Search over biaxial strain in the (111) plane for the density of Nb3Sn (Cu3Au type)

Target: a density of 8.933 g/cm³ for Nb3Sn (Cu3Au type), to within 0.008 g/cm³. Variable: biaxial strain in the (111) plane. Calculations: r2SCAN, GPAW 26.7.0. Calculations are available only at -1.5, -1, -0.5 and 0 %.

The search begins at 0 % with a result of 8.829 g/cm³.

It is known that stretching a crystal usually lowers its density. As the value so far is too low, the search continued with -1 %. The result was 8.932 g/cm³. This meets the target within the tolerance. No further runs were made.